### Selection among crystals of space group Pm by minimum direct gap

The search covers 10 crystals of space group Pm. Target: a minimum direct gap of 1.28 eV, tolerance 0.08 eV. Each candidate is calculated separately with HSE06@PBE in GPAW. Structural relaxation was done separately, with PBE, prior to these calculations. For guidance, the already known mean atomic mass of the candidates is tabulated below.

```
candidate    mean atomic mass (u)
Mg3Zn4CdSe8                 67.41
GaIn2BN4                    45.78
HfSi2N4                     41.53
Cs3KAg2Bi2                 133.94
HfGe2N4                     54.25
MgZnCd2O4                   47.31
BeCd2HgSe4                  93.79
HfSn2N4                     67.42
Y3AlGa3InN8                 45.61
Si3GeSn2N8                  36.17
```

The choice of candidate follows a trend seen in earlier results for crystals of space group Pm. There, a higher mean atomic mass mostly comes with a smaller minimum direct gap.

Starting with GaIn2BN4, the calculated minimum direct gap is 1.38 eV. The result is above the target, so the next candidate has a higher mean atomic mass: MgZnCd2O4, at 47.31 u. It gives 1.90 eV. The value for MgZnCd2O4 is further from the target than before, which the rule of thumb does not predict. Other factors besides the mean atomic mass apply, and the search proceeds. Since the value exceeds the target, HfSn2N4 is chosen next for its higher mean atomic mass of 67.42 u. Result: 1.66 eV. Joining the last two results by a straight line gives a mean atomic mass of roughly 99.26 u for the target. The closest candidate left is BeCd2HgSe4, with 93.79 u. It gives 1.25 eV. With 1.25 eV, BeCd2HgSe4 meets the target of 1.28 eV.